# The minimum direct gap of crystals of three elements and the search for a target value

The search is among 9 crystals of three elements. The target is a minimum direct gap of 2.385 eV, within 0.060 eV. Calculations are made singly, with G0W0@PBEsol in VASP 6.6.1. The crystal structures were relaxed beforehand with PBE+D3(BJ). This is a different method. The mean atomic mass is already known for each candidate. It is listed below.

| candidate | mean atomic mass (u) |
|---|---|
| MoSeS (R3m) | 69.0 |
| Al4Se3S (P3m1) | 47.1 |
| Ga4Se3S (P3m1) | 68.5 |
| W2TeSe3 (P2_1/m) | 122.0 |
| GaCuCl4 (P2/m) | 45.8 |
| Ga3InSe4 (P3m1) | 80.0 |
| In4Se3S (P3m1) | 91.0 |
| WMoO4 (P-6m2) | 57.3 |
| MoTeSe (P-6m2) | 100.8 |

Earlier results for crystals of three elements show that those with a higher mean atomic mass mostly have a smaller minimum direct gap. This is used to guide the choice.

The first candidate is MoTeSe. Its minimum direct gap comes out as 1.034 eV.

The value is too low. The next candidate, Al4Se3S, has a lower mean atomic mass (47.1 u). For it, 3.175 eV is obtained.

A linear estimate points to a mean atomic mass of about 66.9 u. Among the remaining crystals, Ga4Se3S is closest (68.5 u). For it, 1.677 eV is found.

The last two results are joined by a straight line. It meets the target near a mean atomic mass of 58.4 u. So WMoO4 is taken, at 57.3 u, and gives 2.094 eV.

Among the untried candidates, none has a mean atomic mass between 47.1 u and 57.3 u. This interval is where the wanted crystal is expected, given the results so far and the search rule. The search is therefore ended without a hit. The closest value was 2.094 eV, for WMoO4.